### Screening crystals of four elements for a target minimum optical phonon frequency

The aim is to find, among 10 crystals of four elements, one with a minimum optical phonon frequency of 44.6 cm⁻¹, within 1.0 cm⁻¹. We calculate the minimum optical phonon frequency for one candidate at a time with PET-OMAD-S+D3(BJ) in UPET.

Here is the bulk modulus for each candidate, taken from earlier calculations.

```
candidate   structure  bulk modulus (GPa)
Al2Ga5InS8       P3m1                41.5
In4GeBi2Te      I-42m                40.8
AlGa3SbAs3       Amm2                64.5
AlGaInN3           Cm               174.0
WMoSe2S2           Pm                76.1
Al6GaAs6P        Imm2                74.0
AlIn2SbAs2       Imm2                57.0
Cd5Te2Se2S        R3m                51.9
W3MoSe2S6          Cm                80.4
BiSbTeSe2        C2/m                47.3
```

Earlier results for crystals of four elements show that those with a higher bulk modulus mostly have a higher minimum optical phonon frequency. This helps decide which candidate to try next.

A first calculation for In4GeBi2Te gives a minimum optical phonon frequency of 17.1 cm⁻¹. Too low. We move to a higher bulk modulus and try Al6GaAs6P (74.0 GPa), which gives 50.7 cm⁻¹. A linear estimate from the last two results points to a bulk modulus of about 68.0 GPa. The closest remaining candidate is AlGa3SbAs3, at 64.5 GPa, and it gives 45.1 cm⁻¹. This crystal is the one we were after, and the search ends.